We sought the biaxial strain in the (111) plane at which the volume per atom of Mg4TeSe3 (Pm-3m) reaches 22.399 Å³, within 0.060 Å³, using HSE06 calculations in VASP. Within this study, runs can be made at -2, -1, 0, +1 and +2 % and at no other setting.

At -1 %, the initial calculation yields 21.508 Å³. At this stage the result was too low. It is known that stretching a crystal usually gives it more volume, so 0 % was chosen next, giving 21.817 Å³. Linear estimation from the last two results places the target near +1.9 %, so we ran +2 %, which yields 22.436 Å³. Since this result is within the tolerance, no further runs were needed. In total, the search took three runs.